# Screening crystals that contain arsenic for a given refractive index

Among 11 crystals that contain arsenic, the search looks for a refractive index of 2.9, allowing 0.1. Each candidate is calculated separately with PBEsol in VASP. Earlier calculations give the minimum direct gap of each candidate:

| candidate | structure | minimum direct gap (eV) |
|---|---|---|
| YAsO4 | I4_1/amd | 3.79 |
| SrBiAsO6 | P312 | 1.80 |
| Al3AsP2 | P-4m2 | 1.34 |
| B3AsP2 | P3m1 | 2.58 |
| K2SnAs2S6 | P-3 | 1.56 |
| Ca3AsPO8 | R3m | 4.37 |
| Li3AsO4 | Pmn2_1 | 4.37 |
| Na3AsS3 | R3c | 2.30 |
| Al2AsP | P-4m2 | 1.32 |
| Na3AsS4 | P-43m | 2.77 |
| Al2InAsP2 | I-4m2 | 1.68 |

The choice of the next candidate follows a trend from earlier results for crystals that contain arsenic: where the minimum direct gap is larger, the refractive index is mostly lower.

1. The search starts with Na3AsS4, which gives 1.5.
2. Since the value is below the target, the search moves to a smaller minimum direct gap. Al2AsP, at 1.32 eV, yields 3.0.

The crystal meets the criterion, so no further candidate is needed. Total: two runs.